There are 9 gallium vacancies in crystals that contain arsenic to choose from, and the goal is a defect formation energy of 0.955 eV within 0.050 eV. Candidates are calculated in turn with SevenNet-0+D3(BJ) in SevenNet. Here is the outward shift of the neighbours of each candidate, taken from earlier calculations:

```
candidate    crystal structure                                      defect  mean outward shift of neighbours (Å)
Ga8Sb2As3P3                 Pm  Ga vacancy (site 6 of 8), cell of 31 atoms                                 -0.32
AlGa2InAsP3                 Pm  Ga vacancy (next to 4 P), cell of 31 atoms                                 -0.28
AlGaSbAs                   R3m                Ga vacancy, cell of 27 atoms                                 -0.33
Ga5Sb2As3                  R3m  Ga vacancy (site 5 of 5), cell of 29 atoms                                 -0.35
GaInAsP                    R3m                Ga vacancy, cell of 27 atoms                                 -0.32
Ga3SbAs2                  P3m1  Ga vacancy (site 2 of 6), cell of 35 atoms                                 -0.36
AlGa2In2As5                R3m  Ga vacancy (site 2 of 2), cell of 29 atoms                                 -0.31
Ga5InAs6                    Cm  Ga vacancy (site 4 of 5), cell of 23 atoms                                 -0.30
AlGaInAs3                 Imm2                Ga vacancy, cell of 29 atoms                                 -0.29
```

Earlier results for gallium vacancies in crystals that contain arsenic show that those with a larger outward shift of the neighbours mostly have a higher defect formation energy. That guides the choice of the next candidate.

The search begins with the Ga vacancy in Ga3SbAs2, which gives 0.901 eV. Since the value falls short, a candidate with a larger outward shift of the neighbours comes next. That is the Ga vacancy in AlGaSbAs (-0.33 Å), which gives 0.925 eV. With this result inside the tolerance, the search is complete after two runs.